**Effective hole mass among crystals of space group P-4m2**

Our aim was to find a candidate among 8 crystals of space group P-4m2 with an effective hole mass within 0.020 mₑ of 0.295 mₑ. The calculations were done one crystal at a time in CP2K with PBE+D3(BJ). Here are the band gaps of all the candidates, as found in earlier calculations.

```
candidate  band gap (eV)
InAlN2             1.134
ZnHgCl4            2.200
ZnCdTeSe           0.597
ZnHgI4             1.499
MgHgS2             1.085
Cd2TeSe            0.475
AlBP2              0.666
Cd6SeS5            0.929
```

Earlier results for crystals of space group P-4m2 show that those with a larger band gap mostly have a larger effective hole mass. We used this to guide which candidate to try.

We started with InAlN2, which gives 0.343 mₑ.

Since this is too high, the next candidate should have a smaller band gap. We chose MgHgS2 (1.085 eV) and got 0.343 mₑ.

The result is too high. Cd6SeS5, with a band gap of 0.929 eV, is a candidate with a smaller band gap, and it gives 0.282 mₑ.

That is close enough, so this is the one.